Our question concerns CaGa4 (C2/m): which share of Ga replaced by Si yields a lattice parameter c of 6.18 Å within 0.02 Å? We proceed by running PBE calculations in VASP. Since calculations could be done at 0, 25, 50 and 75 % only, the question must be answered among these values.

At 50 %, the starting point, the result is 5.80 Å.

The result lies below the target, and the direction is not yet known, so we add a run at 25 %. It gives 5.94 Å.

That was in the right direction but fell short, so the next run is at 0 %, further along, which gives 6.17 Å.

The result is therefore acceptable and no further runs are needed.